## The strain along [0001] under uniaxial stress at which Co3Ni3Pt (R3m) reaches a given transverse strain

At what strain along [0001] under uniaxial stress does the transverse strain of Co3Ni3Pt (R3m) come to 0.37 %, within 0.05 %? This is answered by calculations with PET-OMat-S, carried out in UPET 0.3.1. The data set contains runs for -2, -1, +1 and +2 %, and for no other settings.

A first run is made at +1 %. It gives -0.21 %. Because a crystal that is stretched in one direction usually shrinks across it, a value that is too low tells us which side to search next. The next setting is -1 %, with a result of 0.22 %. Following a straight line through the two most recent runs, the target would be met at roughly -1.7 %. At -2 %, the nearest setting, the result is 0.47 %. Between the neighbouring settings -2 % and -1 %, the result passes through the target of 0.37 %. Neither of the two results is within the tolerance, however, so no setting is accepted. The closest result comes from -2 % and is 0.47 %. A linear estimate places the target at about -1.6 %.

For reference, every run mentioned so far is collected in the following table in the order it was carried out.

```
strain (%)	transverse strain (%)
1	-0.21
-1	0.22
-2	0.47
```